For CaZn2As2 (P-3m1), the pressure is varied until the density comes to 5.39 g/cm³ within 0.02 g/cm³. Method: PBEsol, program: VASP. No settings other than 0, 2, 4 and 6 GPa can be run.

Run 1, at 0 GPa: 5.23 g/cm³.
Result so far: too low. It is known that pressure raises the density. Accordingly, 4 GPa was run next and gave 5.52 g/cm³.
By a straight line through the two latest results, the target lies at about 2.2 GPa. The run at 2 GPa, nearest to it, gives 5.38 g/cm³.
This meets the target of 5.39 g/cm³ within the tolerance. No further runs were made.